The task is to find the biaxial strain in the (100) plane at which TaNb2VO8 (P2/m) has a maximum atomic spin moment of 1.715 μB, to within 0.004 μB. I use PBEsol in SIESTA for the runs. In this workflow I am limited to the settings -1.5, -1, -0.5 and 0 %.

The first run, at 0 %, gives 1.744 μB. Because the first run, at the end of the range, gave a value that was too high, I could only move in one direction. I chose -0.5 % and obtained 1.717 μB. With that, the target is met and no further runs are needed.